The question here is which share of K replaced by Na brings the volume per atom of K3Au3Sb2 (R-3m) to 31.8 Å³, within 0.3 Å³. I ran PBE in VASP 6.6.1 to find it. The available runs cover 0, 33.3, 66.7 and 100 % and nothing in between.

At 66.7 % the result is 28.9 Å³. The value is too low. With a single run I cannot tell the direction, so I make a second run at 33.3 %, which gives 30.4 Å³.

Drawing a straight line through the last two results puts the target at about 2 %. At 0 %, the nearest setting I can use, the result is 31.8 Å³. This result meets the target within the tolerance, and three runs were enough.

Below is the full set of runs mentioned above, from first to last.

| share replaced (%) | volume per atom (Å³) |
|---|---|
| 66.7 | 28.9 |
| 33.3 | 30.4 |
| 0 | 31.8 |